We look for a crystal with a formation energy of -0.51 eV/atom within 0.02 eV/atom among 9 crystals of space group P-6m2 that contain selenium. Each candidate gets its own PBE+D3(BJ) calculation in VASP 6.6.1. The table below lists the volume per atom for each candidate, taken from earlier calculations.

```
candidate,volume per atom (Å³)
VReSe4,19.0
TaReSe4,20.3
TaMo2SnSe8,21.4
TiSeS,19.6
NbWSe4,20.3
NbReSe4,20.2
NbBiSe4,24.0
GaAgSeS,23.6
WSnSe4,22.3
```

To choose candidates, we use a trend from earlier results: among crystals of space group P-6m2 that contain selenium, a larger volume per atom mostly comes with a higher formation energy.

1. The search begins with TaReSe4 and obtains -0.47 eV/atom.
2. We need a smaller volume per atom and take NbReSe4, with 20.2 Å³. It returns -0.50 eV/atom.

The result satisfies the target -0.51 eV/atom, so the search ends here. It takes two runs.